**TiN (rock salt): volume per atom against strain along [111] under uniaxial stress**

At what strain along [111] under uniaxial stress does the volume per atom of TiN (rock salt) reach 9.190 Å³, within 0.006 Å³? To be settled by GFN1-xTB calculations in tblite. Calculations are limited to the settings 0, +0.8, +1.6 and +2.4 %.

At 0 % the result is 9.175 Å³.

The result is too low, and stretching a crystal usually gives it more volume. Moved to +1.6 % accordingly, which gives 9.231 Å³.

A straight line through the last two runs reaches the target at about +0.43 %. Nearest available setting is +0.8 %, which gives 9.203 Å³.

Between 0 % and +0.8 % there is no further setting, and the target of 9.190 Å³ sits between them. Neither result is within tolerance. Nearest: +0.8 %, giving 9.203 Å³. Interpolating linearly gives about +0.43 %.